# Adjustment of biaxial strain in the (001) plane to reach the required isotopically pure lattice thermal conductivity at 300 K of ZnSe (zinc blende)

For ZnSe (zinc blende), the biaxial strain in the (001) plane was sought at which the isotopically pure lattice thermal conductivity at 300 K equalled 20.54 W/(m K) to within 0.10 W/(m K). All runs used PBEsol in VASP 6.6.1. Runs were restricted to -1.5, -0.75, 0, +0.75 and +1.5 %.

At 0 %, the initial run yielded 20.27 W/(m K). Too low. A further run at -0.75 % was made to establish the direction and returned 20.54 W/(m K). The result met the target of 20.54 W/(m K) within the tolerance, so no further runs were made.